### Target minimum direct gap for SiH (P-3m1): search over the biaxial strain in the (0001) plane

At which biaxial strain in the (0001) plane does the minimum direct gap of SiH (P-3m1) reach 3.017 eV, within 0.010 eV? We answer this with HSE06@PBE calculations in GPAW. Relaxation of the structures was done earlier with r2SCAN+D3(BJ), not with the method used here. Only the settings -3, -2, -1 and 0 % can be used.

A first calculation at 0 % yields 2.870 eV. The starting setting was at the edge of the range, and its value is too low. So the search can only move one way. Next is -2 %, with a result of 3.016 eV. The target is met within the tolerance, and the search is complete.